At what pressure is the volume per atom of ZnF2 (rutile) equal to 10.3 Å³, within 0.1 Å³? We answer with PET-MAD-S 1.6 runs in UPET. Runs are possible only at 0, 4, 8 and 16 GPa.

A first run at 0 GPa yields 11.5 Å³. Because pressure lowers the volume per atom, a result that is too high calls for 8 GPa next. It gives 10.8 Å³. The last two runs, joined by a straight line, meet the target at about 13.7 GPa. At 16 GPa, the nearest setting, the result is 10.3 Å³. Close enough to 10.3 Å³, within the tolerance. Done.